We look for the share of Hf replaced by Ti that gives HfSe2 (Pca2_1) a band gap of 1.08 eV, within 0.03 eV, using sX-LDA calculations in VASP. Before these calculations, the structures had been relaxed with another method, HSE06. The settings that can be run are 0, 25, 50, 75 and 100 %, and nothing in between.

Starting at 50 %, the result is 0.77 eV. The value is too low. One run alone does not tell the direction, so we try 25 % next and get 0.88 eV. The last step went the right way but not far enough, so the next run is at 0 %. It gives 1.10 eV. The target of 1.08 eV is now met within the tolerance, and the search is complete.